The task was to find the share of Ge replaced by Si that brought the lattice parameter c of MgGeN2 (P3m1) to 5.4512 Å, within 0.0060 Å. Calculations were done with PBE in SIESTA 5.4.2. Only the settings 0, 33.3, 66.7 and 100 % were accessible to the calculations.

Starting at 100 %, we obtained 5.3350 Å. Because the first run, at an extreme setting, already gave a value that was too low, the search could only move in one direction. 66.7 % came next and gave 5.3682 Å. The change was in the right direction but too small, so we went on to 33.3 %, which gave 5.4070 Å. The last step went the right way but not far enough, so the next run was at 0 %. It gave 5.4527 Å. The value was within the tolerance, which ended the search. By interpolation, the setting for exactly 5.4512 Å was about 1.1 %.

The following table records each run in the sequence in which it was performed.

```
share replaced (%)   c (Å)
100                 5.3350
66.7                5.3682
33.3                5.4070
0                   5.4527
```